The search covers 10 crystals that contain cadmium. For each candidate, FLEUR MaX-R8.1 calculates the Fermi velocity with WC. The target is 1.0 ×10⁵ m/s, with a tolerance of 0.2 ×10⁵ m/s. The calculations start from structures that had already been relaxed with PBE. The table below gives the known mean atomic mass of each candidate.

```
candidate          mean atomic mass (u)
La2CdGe (Amm2)                   115.72
Cd2TeS (P4/mmm)                   96.12
Li2CdPb (Heusler)                 83.37
Cd2AsCl (R-3m)                    83.80
La2CdSn (Amm2)                   127.23
SmCd (CsCl type)                 131.38
CdSnTe2 (R-3m)                   121.58
ZnCdTe2 (R-3m)                   108.25
YCd2 (P6/mmm)                    104.58
La2CdSi (Amm2)                   104.58
```

The choice of candidates is guided by earlier results for crystals that contain cadmium. In these, the Fermi velocity is mostly lower when the mean atomic mass is higher.

La2CdSi is calculated first. It gives 2.0 ×10⁵ m/s.

The target is lower than this result. The next choice is ZnCdTe2, whose mean atomic mass is higher, at 108.25 u. It gives 5.3 ×10⁵ m/s.

ZnCdTe2 breaks the expected tendency. Its result is further from the target than before. The mean atomic mass is therefore not the only factor. Since the value is too high, the next crystal needs a higher mean atomic mass. SmCd has a mean atomic mass of 131.38 u. Its calculated value is 0.9 ×10⁵ m/s.

This crystal is the one that was looked for. The search ends here.